### Screening sheets that contain vanadium for a target work function

Goal: a work function of 5.91 eV, within 0.03 eV, among 8 sheets that contain vanadium. One candidate per run, calculated with PBE+D3(BJ) in GPAW 26.7.0.

The table lists the mean nearest-neighbour distance for each candidate, taken from earlier calculations.

| candidate | form | mean nearest-neighbour distance (Å) |
|---|---|---|
| VSnSe4 | 2 layers | 2.53 |
| HfVSe4 | 2 layers | 2.55 |
| HfVS4 | 2 layers | 2.41 |
| VSn2Se4S2 | single layer | 2.54 |
| HfTaVSe6 | 2 layers | 2.56 |
| VInSe4 | single layer | 2.54 |
| VSn2S6 | 2 layers | 2.45 |
| VTeSe | 4 layers | 2.55 |

Earlier results for sheets that contain vanadium indicate that those with a larger mean nearest-neighbour distance mostly have a smaller work function, and the search uses this.

The first candidate is HfVSe4, with a work function of 5.37 eV.

This is too low, so the next candidate has a smaller mean nearest-neighbour distance: VSnSe4, with 2.53 Å. It gives 5.39 eV.

The result lies below the target, so the search moves to a smaller mean nearest-neighbour distance. VSn2S6, at 2.45 Å, gives 5.91 eV.

This crystal is the one sought, and the search ends.